Finding the biaxial strain in the (0001) plane at which MnTl4SnF12 (R-3m) attains a chosen band gap

The aim here is to find at which biaxial strain in the (0001) plane the band gap of MnTl4SnF12 (R-3m) comes to 2.816 eV, within 0.005 eV. I answer this with r2SCAN calculations in VASP 6.6.1. Calculations can be carried out only at the following settings: -1, -0.5, 0, +0.5 and +1 %.

I began at -0.5 % and obtained 2.792 eV.

The result is too low, but one point cannot show the direction of change, so I added a run at +0.5 %. This gave 2.834 eV.

A linear estimate from the last two runs places the target near +0.07 %. I therefore ran at 0 %, the closest setting available, and obtained 2.814 eV.

With this value inside the tolerance, I stopped the search after three runs in total.

All runs described above are collected below in the order in which they were made.

| strain (%) | band gap (eV) |
|---|---|
| -0.5 | 2.792 |
| 0.5 | 2.834 |
| 0 | 2.814 |